### Which of the crystals that contain potassium reaches a target band gap

Among 14 crystals that contain potassium, we look for a band gap of 3.24 eV within 0.10 eV, computing each candidate with PBE in GPAW. The following table gives the formation energy of the candidates, as obtained in earlier calculations.

<table>
<tr><th>candidate</th><th>formation energy (eV/atom)</th></tr>
<tr><td>K4TaSbO6 (P3)</td><td>-1.85</td></tr>
<tr><td>KHf2BiO6 (Pmm2)</td><td>-2.62</td></tr>
<tr><td>K5NaSe3 (P-62m)</td><td>-0.94</td></tr>
<tr><td>KAlAgF5 (Pmmm)</td><td>-2.69</td></tr>
<tr><td>Cs3KAg2Sb2 (Pm)</td><td>-0.40</td></tr>
<tr><td>KF (rock salt)</td><td>-2.71</td></tr>
<tr><td>KO (P-62m)</td><td>-1.02</td></tr>
<tr><td>RbKMg4As2S2 (C222)</td><td>-0.81</td></tr>
<tr><td>KZrAuS3 (Cmcm)</td><td>-1.12</td></tr>
<tr><td>K4ZnAsP (R3m)</td><td>-0.44</td></tr>
<tr><td>KAg3O2 (P-3m1)</td><td>-0.36</td></tr>
<tr><td>K2SnCl6 (P2_1/c)</td><td>-1.52</td></tr>
<tr><td>KCuWN2 (P-4m2)</td><td>0.16</td></tr>
<tr><td>K3SbS4 (Cmc2_1)</td><td>-0.91</td></tr>
</table>

Among crystals that contain potassium, a higher formation energy has mostly gone together with a smaller band gap in earlier results, and the search makes use of this.

1. The first candidate is KF, and its band gap comes out as 5.98 eV.
2. Since the result is too high, we go to a higher formation energy: KO, at -1.02 eV/atom, gives 2.17 eV.
3. From a linear estimate through the last two points, the target lies at a formation energy of about -1.49 eV/atom. K2SnCl6, at -1.52 eV/atom, comes closest and returns 2.90 eV.
4. Drawing a straight line through the last two results, we expect the target at a formation energy of about -1.75 eV/atom. The nearest candidate left is K4TaSbO6 (-1.85 eV/atom), which yields 3.01 eV.
5. A linear estimate from the last two results places the target near a formation energy of -2.54 eV/atom. We take KHf2BiO6, the closest remaining candidate at -2.62 eV/atom, and obtain 3.22 eV.

That is within the tolerance, so the search has found its crystal.